# Selection from crystals of three elements by maximum zone-centre phonon frequency without LO shift

The aim is to identify, among 13 crystals of three elements, one with a maximum zone-centre phonon frequency without LO shift of 596.3 cm⁻¹ (within 20.0 cm⁻¹), calculating candidates one after another with PET-OMat-S in UPET. Each candidate's mean atomic mass, known before the search, is shown below.

| candidate | mean atomic mass (u) |
|---|---|
| LuSc4N5 (I4/m) | 42.48 |
| IrBiO3 (P4mm) | 89.84 |
| ZrRuSb (P31m) | 104.68 |
| Na3BiO4 (Cmmm) | 42.74 |
| MgMnO3 (I4/mcm) | 25.45 |
| VMnC (I-4m2) | 39.30 |
| TaCuS3 (Amm2) | 68.14 |
| TiAl3Co4 (Im-3m) | 45.57 |
| Ca3BiP (Pm-3m) | 72.04 |
| Co10NiAg (P3m1) | 62.99 |
| TaVC2 (P-6m2) | 63.98 |
| PdPtSi (Amm2) | 109.86 |
| CaHfNi10 (P6/mmm) | 67.12 |

Since, for crystals of three elements, a higher mean atomic mass has mostly been found together with a lower maximum zone-centre phonon frequency without LO shift, this trend served as a guide for the choice.

First in line is TaVC2, yielding 724.4 cm⁻¹.

As the value is above the target, IrBiO3 is chosen next for its higher mean atomic mass of 89.84 u, and it gives 586.8 cm⁻¹.

This crystal is therefore the one sought, and the search ends here.